The aim was a density of 13.419 g/cm³ for CoCuAu (P3m1), within 0.040 g/cm³, by varying the pressure. Calculations used EAM in LAMMPS. Only 0, 2.5, 5, 7.5 and 10 GPa are available as settings for the runs.

A first calculation at 10 GPa yields 13.855 g/cm³. It is known that pressure raises the density. The result so far was too high, so the next setting was 5 GPa. This gave 13.437 g/cm³. The search ends at 5 GPa, which gives 13.437 g/cm³. This took two runs.